## Finding the strain along [100] under uniaxial stress that gives SiGe3O8 (Immm) a target band gap

The band gap of SiGe3O8 (Immm) should come to 2.07 eV, within 0.02 eV. Runs with PBE in Quantum ESPRESSO search for the strain along [100] under uniaxial stress that gives it. We can run at -3.6, -2.4, -1.2 and 0 % only.

First run at −2.4 %: 2.22 eV.

That is too high, and one run does not show which way to go, so a second run follows at −1.2 %: 2.08 eV. The target, 2.07 eV, is reached within tolerance, so the search ends here after two runs.